CaC2 (I4/mmm): finding the pressure that gives a target band gap

This section finds the pressure that gives CaC2 (I4/mmm) a band gap of 1.020 eV, within 0.060 eV. All runs used RPBE as implemented in GPAW. Only 0, 5, 10, 15 and 20 GPa are available as settings for the runs.

The first run, at 0 GPa, gives 1.624 eV. An extreme setting was tried first. It gave a value that was too high, which left settings on one side only. The second run, with 10 GPa, gave 0.987 eV. The result is close enough to 1.020 eV, so no further runs were needed.